Selecting from crystals that contain titanium by density

The question is which of 13 crystals that contain titanium has a density of 9.70 g/cm³ within 0.20 g/cm³. To answer it, we calculate the density with PBE in CP2K, taking the candidates one by one. We already know the mean atomic mass of all the candidates, and it is given in the following table.

```
candidate   structure  mean atomic mass (u)
La4Ti3O12         R-3                    47
TiTaN            Cmmm                    81
TiNbC             R3m                    51
BaTiS3            R3m                    56
HfTi3Si8         Amm2                    46
TiNb2Ru3       P4/mmm                    89
Zr2TiPb3O9         Pm                    66
Ti3CN2           C2/m                    31
TiWO4           I-4m2                    49
Ti2SnPb3O9       P4mm                    65
Ti4ZnPbC2       P-6m2                    61
Ti2NCl          P-6m2                    36
HfTi6TaSi8       Pmm2                    54
```

Since earlier results for crystals that contain titanium mostly pair a higher mean atomic mass with a higher density, we can use the mean atomic mass to steer the search among these candidates. The search opens with Ti2SnPb3O9, whose calculated density is 7.44 g/cm³. As the last result is too low, we pick TiNb2Ru3, whose mean atomic mass of 89 u is higher, and find 9.59 g/cm³. Since this is within the tolerance of the target, this crystal is the one we were looking for.